The question addressed is which of 10 crystals that contain magnesium has a maximum zone-centre phonon frequency without LO shift of 946.75 cm⁻¹, within 20.00 cm⁻¹. The maximum zone-centre phonon frequency without LO shift is calculated one candidate at a time with PBEsol in the unnamed plane-wave code. The mean atomic mass of each candidate is already known and is listed below.

```
candidate   structure  mean atomic mass (u)
KLuMgH6          P3m1                    27
Mg3Sn2S2         R-3m                    53
MgZn5S6          Pmm2                    45
MgHfN2           R-3m                    58
LaMg2Ge2        P-3m1                    67
MgAlGaSe4         I-4                    62
Mg2TaAlO6       Fm-3m                    35
Mg4CdSe2S3        R3m                    46
Ba4MgO5          I4/m                    65
LiMgAs         P4/nmm                    35
```

For crystals that contain magnesium, it is known from earlier results that a higher mean atomic mass mostly goes with a lower maximum zone-centre phonon frequency without LO shift. Candidates are chosen with this in mind.

A first calculation was made for MgAlGaSe4, giving 363.10 cm⁻¹.

To bring the result up, a candidate with a lower mean atomic mass is needed. The next calculation is for Mg2TaAlO6, with a mean atomic mass of 35 u, and gives 956.96 cm⁻¹.

This crystal is therefore taken to be the one sought, and the search is concluded after two runs.